Finding the thickness of a film with (110) faces that gives GaP (zinc blende) a chosen ionisation energy

The question is: what thickness of a film with (110) faces brings the ionisation energy of GaP (zinc blende) to 5.41 eV, to within 0.01 eV? The calculations use PBE in VASP. Runs can be done at 3.9, 5.8, 7.8 and 9.7 Å, and at no other setting.

The first setting tried is 3.9 Å, which gives 5.59 eV.

The result of the first run, made at the edge of the range of settings, was above the target. This leaves settings on one side only. Of these, 5.8 Å is run next, with the result 5.41 eV.

The value is close enough to the target of 5.41 eV, so no further run is needed.